Finding the strain along [100] under uniaxial stress that gives Cu3AgO2 (Cmce) a chosen uniaxial stress

The aim is to find the strain along [100] under uniaxial stress at which Cu3AgO2 (Cmce) has a uniaxial stress of 0.293 GPa, within 0.010 GPa. The runs use CHGNet 0.3.0 in the chgnet package. The possible settings are -2, -1, +1 and +2 %. Values between them were not calculated.

The first run is made at +2 %. The result is 0.328 GPa.

The result so far was too high. Since more stretching needs more tensile stress, the next run used +1 %. It gave 0.296 GPa. This is close enough to the target. The search took two runs in all.